**Which pressure brings Si2Ge3Sn2C (R3m) to the wanted lattice parameter c?**

We calculate the lattice parameter c of Si2Ge3Sn2C (R3m) with r2SCAN in VASP 6.6.1 at several values of the pressure, and stop when it reaches 38.8991 Å within 0.0200 Å. We restrict the search to 0, 1, 2 and 3 GPa, since the setup allows runs at these settings only.

We start at 0 GPa and get 39.2056 Å. The result so far is too high. Since pressure usually shortens the lattice parameters, the search moves to 2 GPa, which gives 38.9652 Å. A linear estimate from the last two runs puts the target near 2.5 GPa. We run the nearest available setting, 3 GPa, and get 38.8610 Å. The search ends without a match. Settings 2 GPa and 3 GPa are neighbours and enclose 38.8991 Å, yet both miss the tolerance. Of the two, 3 GPa gives the closer value, 38.8610 Å, and a linear estimate places the target near 2.6 GPa.

For reference, the table below gives each run described so far, in the order of execution.

```
pressure (GPa),c (Å)
0,39.2056
2,38.9652
3,38.8610
```